Using PBE+U in VASP, we calculate the formation energy of 11 crystals that contain platinum one after the other until one reaches −0.96 eV/atom within 0.07 eV/atom. Earlier calculations give the volume per atom of each candidate, as the following table lists.

| candidate | structure | volume per atom (Å³) |
|---|---|---|
| KCoPtF5 | Imma | 15.78 |
| Gd6Pt13Ge4 | Im-3m | 19.29 |
| Eu2Pt6As3 | I4_1/amd | 19.73 |
| FePtRu2O6 | Cmmm | 11.56 |
| Sm2CoPtO6 | P2_1/c | 12.26 |
| CrPtO3 | R-3 | 11.32 |
| Gd3Ag3Pt | R-3 | 23.77 |
| Gd2MgPtO6 | P2_1/c | 12.11 |
| NaCoPtF6 | P4_2nm | 13.43 |
| Nb2V2PtO9 | Cmc2_1 | 11.62 |
| EuEr2Pt2 | P4/mbm | 24.31 |

The choice of candidates draws on earlier results for crystals that contain platinum: within this group, a higher formation energy mostly accompanies a larger volume per atom.

For Gd3Ag3Pt, our first candidate, the calculation yields −0.51 eV/atom. Since the result exceeds the target, the next candidate has a smaller volume per atom. We take Eu2Pt6As3 (19.73 Å³) and find −0.69 eV/atom. A straight line through the last two results puts the target at a volume per atom of about 13.67 Å³. Among the remaining candidates, NaCoPtF6 comes nearest (13.43 Å³), and it gives −2.10 eV/atom. A linear estimate from the last two results places the target near a volume per atom of 18.52 Å³. We take Gd6Pt13Ge4, the closest of those left at 19.29 Å³, and obtain −0.93 eV/atom. The result meets the target of −0.96 eV/atom, so this crystal is the one sought.